On the dependence of the lattice parameter c of SiGeSn2O8 (Immm) on share of Sn replaced by Hf

For SiGeSn2O8 (Immm), we seek the share of Sn replaced by Hf that brings the lattice parameter c to 6.583 Å, allowing a deviation of 0.002 Å. The values come from MACE 0.3.16 calculations with MACE-MPA-0. Calculations are available at 0, 25, 50, 75 and 100 % and at no other settings.

We begin at 25 %, where the calculation yields 6.574 Å.
The value falls short of the target, but one run alone does not reveal which way the setting should change. A second run at 50 % gives 6.582 Å.
That is close enough to the target of 6.583 Å, so no further run is needed.